This record covers a search among 9 crystals of three elements for a maximum zone-centre phonon frequency without LO shift of 849 cm⁻¹ within 30 cm⁻¹. The maximum zone-centre phonon frequency without LO shift of each candidate was calculated individually, using PBEsol in Quantum ESPRESSO.

Known values of the mean atomic mass for the candidates are tabulated below.

\begin{tabular}{lr}
\hline
candidate & mean atomic mass (u) \\
\hline
Rb2PtH6 (Fm-3m) & 41.34 \\
AlPO4 (I-4) & 20.33 \\
Al2InN3 (P3m1) & 35.13 \\
SiGe3C4 (P-43m) & 36.75 \\
MgZn2S3 (I-4m2) & 41.87 \\
MgSc2S4 (spinel) & 34.64 \\
Al4SbAs3 (Cm) & 56.81 \\
TiAlPt2 (P4mm) & 116.25 \\
Si4SnC5 (P3m1) & 29.11 \\
\hline
\end{tabular}

The choice was guided by earlier results for crystals of three elements, among which a higher mean atomic mass mostly went with a lower maximum zone-centre phonon frequency without LO shift.

MgSc2S4 was calculated first. Its maximum zone-centre phonon frequency without LO shift came out at 364 cm⁻¹. To bring the value up, a lower mean atomic mass was needed. AlPO4, at 20.33 u, was calculated and returned 1091 cm⁻¹. A linear estimate from the last two results placed the target near a mean atomic mass of 25.09 u. The closest remaining candidate, Si4SnC5 at 29.11 u, returned 919 cm⁻¹. Result: no crystal found. The rule used for the search, together with the results obtained, indicated a mean atomic mass between 29.11 u and 34.64 u. None of the candidates not yet tried lay within those limits. The closest was Si4SnC5, at 919 cm⁻¹. In total, three runs were made.